This search aimed to find the biaxial strain in the (0001) plane that brings the volume per atom of HfTaSe4 (P-3m1) to 23.75 Å³, within 0.04 Å³. All runs used r2SCAN+D3(BJ) in GPAW. The possible settings were 0, +0.5, +1 and +1.5 %, and runs were restricted to these.

At 0 %, the first calculation gave 23.46 Å³. Because stretching a crystal usually gives it more volume and the last result was too low, the next setting followed directly: +1 %. Its run gave 23.82 Å³.

The results at 0 % and +1 % bracketed the target. A run at +0.5 %, in between, gave 23.64 Å³. The search ended without a match. The target of 23.75 Å³ lay between the results for +0.5 % and +1 %, which are adjacent settings, yet both missed the tolerance. +1 % came closest at 23.82 Å³. Linear interpolation put the target at about +0.81 %.